Adjusting biaxial strain in the (0001) plane to reach a target volume per atom for RbC8 (P6/mmm)

Question: at which biaxial strain in the (0001) plane does the volume per atom of RbC8 (P6/mmm) reach 13.49 Å³, within 0.04 Å³? Answered with PBEsol calculations in GPAW. Only the settings -2, -1, 0, +1 and +2 % are open for runs.

Initial setting 0 % gives 13.08 Å³. The last result is too low, and stretching a crystal usually gives it more volume. The next run therefore uses +2 % and gives 13.49 Å³. This is within the tolerance, so the search ends.